**Matching a set minimum direct gap within a group of crystals that contain germanium**

A minimum direct gap of 4.5 eV, within 0.2 eV, is sought among 9 crystals that contain germanium. Candidates are calculated one after another with r2SCAN in GPAW. The mean atomic mass of each candidate is already known. It is listed below.

| candidate | structure | mean atomic mass (u) |
|---|---|---|
| ScGe4Bi3Te10 | Pm | 124.36 |
| Hf3GeO8 | P2/m | 61.34 |
| SiGe11 | P3m1 | 68.92 |
| Si3GeO8 | P-4m2 | 23.74 |
| TiGeO4 | P321 | 30.75 |
| Na2SrGeS4 | I-42m | 41.81 |
| Tl6SiGeF14 | Cmmm | 72.41 |
| Ag2GePbSe4 | Ama2 | 101.43 |
| CdGeCS | Pmm2 | 57.28 |

Earlier results for crystals that contain germanium suggest a rule. A higher mean atomic mass mostly comes with a smaller minimum direct gap. Candidates were chosen with this in mind.

The search starts with Na2SrGeS4. The result is 2.9 eV. The value is too low. The search moves to a lower mean atomic mass. Si3GeO8, with 23.74 u, gives 5.6 eV. The last two results define a straight line. It reaches the target near a mean atomic mass of 31.10 u. TiGeO4, with 30.75 u, is closest. It yields 4.4 eV. This is the crystal that was looked for. No further crystals were checked.